## Reaching a wanted lattice thermal conductivity at 300 K in BeSe (zinc blende): a scan of the pressure

At which pressure does the lattice thermal conductivity at 300 K of BeSe (zinc blende) come to 114.25 W/(m K), within 2.00 W/(m K)? This is answered with calculations using PBEsol in GPAW 26.7.0. At settings other than 0, 3, 6 and 12 GPa, no runs could be done.

The first run, at 0 GPa, gives 109.86 W/(m K).

With the first run at the limit of the range and its value too low, only the settings on the far side were left to try. 3 GPa came next and gave 120.47 W/(m K). The neighbouring settings 0 GPa and 3 GPa gave results on either side of 114.25 W/(m K), but neither came within the tolerance. The closer of the two was 0 GPa, with 109.86 W/(m K). A straight line between the two results reaches 114.25 W/(m K) at about 1.2 GPa.